This section determines which biaxial strain in the (0001) plane brings the density of ZnS (P3m1) to 3.87 g/cm³ within 0.01 g/cm³, using PET-OMat-S in UPET. Calculations are available only at -2.4, -1.2, 0, +1.2 and +2.4 %.

The search starts at 0 %, where the result is 4.00 g/cm³. So far the value is too high. It is known that stretching a crystal usually lowers its density. The next run accordingly used +1.2 % and obtained 3.94 g/cm³. A straight line through the previous two results crosses the target at about +2.6 %. Taking the nearest available setting, +2.4 %, yields 3.87 g/cm³. This satisfies the tolerance around the target 3.87 g/cm³, and the search concludes after three runs.

The following table summarises every run discussed above, listed in the order of execution.

| strain (%) | density (g/cm³) |
|---|---|
| 0 | 4.00 |
| 1.2 | 3.94 |
| 2.4 | 3.87 |